For BaZrO3 (cubic perovskite), which strain along [001] under uniaxial stress brings the uniaxial stress to 2.626 GPa, within 0.600 GPa? We calculate it with PBEsol, using VASP. Any run has to use one of -2, -1, +1 and +2 %. Settings in between are not available.

Run one, at +2 %: 5.279 GPa. So far the result is too high. The physics helps here: more stretching needs more tensile stress. Following that, we run -1 % and obtain -3.076 GPa.

Fit a straight line to the last two results and the target lands at roughly +1.0 %. At +1 %, the nearest setting, we get 2.777 GPa. That is inside the tolerance. No further runs are needed.